### Finding a crystal with a set formation energy among crystals that contain niobium

We searched 8 crystals that contain niobium for a formation energy of -2.756 eV/atom within 0.100 eV/atom, running PBEsol in the unnamed code on one candidate at a time.

Each candidate's mean atomic mass, known beforehand, is listed here.

| candidate | mean atomic mass (u) |
|---|---|
| Nb7Mo (I4/mmm) | 93.3 |
| TiNbVN3 (I4mm) | 39.0 |
| TaNbBi2O10 (Pm) | 60.8 |
| Nb3WO8 (C2/m) | 49.2 |
| ZrNbC2 (P4/nmm) | 52.0 |
| Nb2O5 (P2/m) | 38.0 |
| TiNb3O8 (Cmmm) | 37.9 |
| NbMo (Cmme) | 94.4 |

The choice was guided by earlier results for crystals that contain niobium: a higher mean atomic mass mostly went with a higher formation energy.

We started with Nb7Mo, which gave -0.032 eV/atom.

Too high: the next choice was TiNb3O8, whose mean atomic mass was lower at 37.9 u. The result was -2.724 eV/atom.

This was the crystal the search had been looking for, found after two runs.